The question is at which share of P replaced by N the entropy at 298 K of BP (zinc blende) reaches 4.6 J/(K·mol of atoms), within 0.5 J/(K·mol of atoms). I answered it with PBEsol calculations in VASP 6.6.1. We can only run at 0, 33.3, 66.7 and 100 %, which means the closest match among those is the best we can report.

Starting at 0 %, the result is 10.0 J/(K·mol of atoms). Since the first run used an extreme setting and its value was too high, the search can only move one way from there. The next run, with 33.3 %, gave 8.4 J/(K·mol of atoms).

That moved the right way but not far enough, so the next run is further on, at 66.7 %. It gives 6.1 J/(K·mol of atoms). From the last two runs, a linear estimate gives about 88 %. The next run is at 100 %, the closest setting available, and it gives 3.4 J/(K·mol of atoms). The target of 4.6 J/(K·mol of atoms) falls between the results for 66.7 % and 100 %, two neighbouring settings, yet neither one is close enough. 100 % comes nearest at 3.4 J/(K·mol of atoms). Interpolating linearly between them puts the target at roughly 85 %.